Which biaxial strain in the (100) plane gives InAu7O4 (C2/m) an in-plane stress of −0.6 GPa, to within 0.1 GPa? PBE runs in the unnamed plane-wave code settle this. Only the settings -2, -1, +1 and +2 % are available for runs.

Starting at −1 %, the result is −0.3 GPa. The result so far is too high. As more stretching needs more tensile stress, the search moves to −2 %, which yields −0.6 GPa. This matches the target of −0.6 GPa within the tolerance, so the search ends after two runs.